At which biaxial strain in the (010) plane does the volume per atom of TiSiO4 (Cmmm) reach 9.603 Å³, within 0.010 Å³? I answer this question with PBE calculations in the unnamed plane-wave code. The settings at which I am able to carry out runs are 0, +0.5, +1 and +1.5 %.

The first run, at 0 %, gives 9.349 Å³.

My result is too low at this point. Since stretching a crystal usually gives it more volume, the next setting should be +0.5 %. It gives 9.434 Å³.

A linear estimate based on the last two runs gives about +1.49 %. Since +1.5 % is the nearest setting available, I run it and find 9.606 Å³.

That meets the tolerance, and the search is complete.